### Identification of a crystal with a target Debye temperature among crystals of space group R-3m that contain fluorine

Calculations with LDA in VASP are used to search 8 crystals of space group R-3m that contain fluorine for one with a Debye temperature of 298.5 K, within 5.0 K. Only one candidate is calculated at a time.

The mean atomic mass of each candidate is already known and is listed below.

```
candidate  mean atomic mass (u)
NaAsF4                     29.0
NaInF4                     35.6
NaSbF4                     36.8
NaPF4                      21.7
AgBiF4                     65.5
NaBiF4                     51.3
NaTlF4                     50.6
LiBiF4                     48.7
```

Among crystals of space group R-3m that contain fluorine, a higher mean atomic mass has mostly been found to go with a lower Debye temperature. The choice of candidates is guided accordingly. The first candidate chosen is NaSbF4. Its Debye temperature is calculated as 347.6 K. The value lies above the target. A candidate with a higher mean atomic mass is therefore needed, and NaTlF4, with 50.6 u, is calculated, giving 297.7 K. This result is within the tolerance of the target, so the search among the crystals is complete.